**Effective electron mass among crystals of four elements**

Our aim was to find a candidate among 10 crystals of four elements with an effective electron mass within 0.020 mₑ of 0.345 mₑ. The calculations were done one crystal at a time in SIESTA with PBE+D3. We did not relax the structures in this step. They had already been relaxed with PBE.

The table below lists the minimum direct gap of each candidate, taken from earlier calculations.

```json
[
  {"candidate": "ZnAl6SiN8", "structure": "Pm", "minimum direct gap (eV)": 3.90},
  {"candidate": "Si4GeSnN8", "structure": "Pm", "minimum direct gap (eV)": 2.94},
  {"candidate": "MgZn2CdTe4", "structure": "Pm", "minimum direct gap (eV)": 1.28},
  {"candidate": "Li8SiGeO8", "structure": "Amm2", "minimum direct gap (eV)": 4.44},
  {"candidate": "AlInCdO4", "structure": "R3m", "minimum direct gap (eV)": 1.04},
  {"candidate": "Cs2CdSnI6", "structure": "P4/m", "minimum direct gap (eV)": 1.50},
  {"candidate": "Ga10SbAsP8", "structure": "Pm", "minimum direct gap (eV)": 0.40},
  {"candidate": "KLaSn2O6", "structure": "P4/mmm", "minimum direct gap (eV)": 1.44},
  {"candidate": "Cd3TeSeS", "structure": "Imm2", "minimum direct gap (eV)": 0.59},
  {"candidate": "Cs2SnPbI6", "structure": "P4/m", "minimum direct gap (eV)": 1.02}
]
```

Among crystals of four elements, earlier results show that a larger effective electron mass is mostly found where the minimum direct gap is larger. This guided our choice.

The first candidate is Si4GeSnN8, and its effective electron mass comes out as 0.466 mₑ.

This is too high, so next we tried a crystal with a smaller minimum direct gap: KLaSn2O6, whose minimum direct gap is 1.44 eV. It gives 0.171 mₑ.

The value is below the target, so we picked Cs2CdSnI6, which has a larger minimum direct gap (1.50 eV). Its result is 0.357 mₑ.

Since this is within the tolerance of the target, we can stop here.